Sought: the strain along [0001] under uniaxial stress at which GaInSbAs (R3m) has a uniaxial stress of −1.5 GPa, within 0.2 GPa. Calculations with PET-OMat-S in UPET 0.3.1. Calculations can be run at -2, -1, +1 and +2 % and at no other settings.

First run at −1 % gives −0.7 GPa. It is known that more stretching needs more tensile stress. With the value too high, this favours −2 %, which gives −1.5 GPa. That matches −1.5 GPa within tolerance, and the search stops here, after two runs.